The search is for a crystal among 11 crystals of space group P3m1 that contain sulfur whose isotopically pure lattice thermal conductivity at 300 K is 11.24 W/(m K), within 0.40 W/(m K). Candidates are calculated one at a time with PET-OMat-S in UPET. The search can draw on the mean atomic mass of each candidate, already known and given in the table below.

```json
[
  {"candidate": "Cd3Te2S", "mean atomic mass (u)": 104},
  {"candidate": "Cd3Se2S", "mean atomic mass (u)": 88},
  {"candidate": "BeCdSeS", "mean atomic mass (u)": 58},
  {"candidate": "Cd2SeS", "mean atomic mass (u)": 84},
  {"candidate": "Zn2BeSeS2", "mean atomic mass (u)": 47},
  {"candidate": "CdHgS2", "mean atomic mass (u)": 94},
  {"candidate": "ZnCd3S4", "mean atomic mass (u)": 66},
  {"candidate": "Zn3Se2S", "mean atomic mass (u)": 64},
  {"candidate": "ZnCdSeS", "mean atomic mass (u)": 72},
  {"candidate": "MgZn2SeS2", "mean atomic mass (u)": 50},
  {"candidate": "Zn5HgSe2S4", "mean atomic mass (u)": 68}
]
```

Previous results for crystals of space group P3m1 that contain sulfur show mean atomic mass and isotopically pure lattice thermal conductivity at 300 K mostly moving in opposite directions, those with a higher mean atomic mass having a lower isotopically pure lattice thermal conductivity at 300 K. This guides the selection. For ZnCd3S4, the first candidate, the calculated isotopically pure lattice thermal conductivity at 300 K is 8.11 W/(m K). Too low a result calls for a lower mean atomic mass. The choice falls on MgZn2SeS2, whose mean atomic mass is 50 u, and it gives 12.68 W/(m K). A straight line through the last two results puts the target at a mean atomic mass of about 55 u. Among the crystals left, BeCdSeS comes nearest, with 58 u, and it gives 11.94 W/(m K). Since the value is too high, Zn3Se2S is chosen next for its higher mean atomic mass of 64 u. It yields 11.29 W/(m K). It is thus the crystal that was looked for.